## Biaxial strain in the (001) plane as a means to set the minimum direct gap of ZrHfGe2O8 (Pmmm)

This section finds the biaxial strain in the (001) plane at which ZrHfGe2O8 (Pmmm) has a minimum direct gap of 1.110 eV, within 0.020 eV. The runs use PBE in the unnamed plane-wave code. The available runs are limited to -1, 0, +1 and +2 %.

At 0 %, the first run gives 0.955 eV. The value is too low. The direction is not yet known. A second run at +1 % gives 0.804 eV.

By a linear estimate from the last two runs, the target lies at about -1.0 %. The next run is at -1 %, the closest setting. It gives 1.104 eV. The result is close enough to the target. The search took three runs.